# Among films with (11-20) faces, a crystal with the wanted electron affinity

This section searches 16 films with (11-20) faces for one whose electron affinity is 2.368 eV, within 0.080 eV. Each candidate is calculated in turn with WC in SIESTA. All structures used here had first been relaxed with PBEsol.

The table below collects the band gap of the candidates, as found in earlier calculations.

\begin{tabular}{lrrr}
\hline
candidate & crystal structure & film & band gap (eV) \\
\hline
Al4GaAs2P3(11-20) & R3m & 3.9 Å & 2.00 \\
KBiS2(11-20) & – & 10 Å, K at the surface & 1.17 \\
Pb2SeS(11-20) & R-3m & 4.2 Å & 1.66 \\
Al4C3(11-20) & R-3m & 5.0 Å & 0.20 \\
LiTaO3(11-20) & R3c & 5.1 Å & 3.84 \\
Mg2Zn3S5(11-20) & R3m & 7.7 Å & 3.07 \\
CaCd2As2(11-20) & P-3m1 & 8.7 Å & 0.57 \\
ScAlN2(11-20) & R-3m & 6.1 Å & 1.19 \\
ZnBe3Se2S2(11-20) & R3m & 9.0 Å & 1.95 \\
GaAlAs2(11-20) & P3m1 & 4.0 Å & 1.92 \\
LiNbO3(11-20) & R3c & 10.3 Å & 3.04 \\
ZnCd2Te2Se(11-20) & P3m1 & 4.4 Å & 2.30 \\
GeSn2Te2Se(11-20) & P3m1 & 8.5 Å & 0.60 \\
Si3Sn(11-20) & R3m & 8.1 Å, H-capped & 1.10 \\
CdSiN2(11-20) & R3m & 9.4 Å & 0.38 \\
VGaC2(11-20) & P6\_3mc & 6.6 Å & 0.50 \\
\hline
\end{tabular}

Since earlier results for films with (11-20) faces show that those with a larger band gap mostly have a smaller electron affinity, the band gap of each candidate offered a guide to where its electron affinity would lie.

Starting with ZnBe3Se2S2(11-20), the calculation gives 3.902 eV.

This is too high, so a crystal with a larger band gap is next: Mg2Zn3S5(11-20), whose band gap is 3.07 eV. It gives 3.143 eV.

The result lies above the target. The next candidate therefore has a larger band gap: LiTaO3(11-20), at 3.84 eV, which gives 2.373 eV.

This crystal is the one that was looked for, and the search ends after three runs.